For CdS (wurtzite), the minimum direct gap depends on the thickness of a film with (11-20) faces. The aim is to find the setting that gives 1.726 eV within a tolerance of 0.030 eV, and PBE calculations in VASP 6.6.1 are used for this. It is assumed that runs are possible at 4.2, 6.3, 8.4 and 10.5 Å and at no other settings.

At 8.4 Å, the calculation yields 1.864 eV.

The value exceeds the target, but one run does not show which way to go. A further run at 10.5 Å is made, and 1.731 eV is obtained.

The required value, 1.726 eV, is reproduced within the tolerance, and the search is concluded.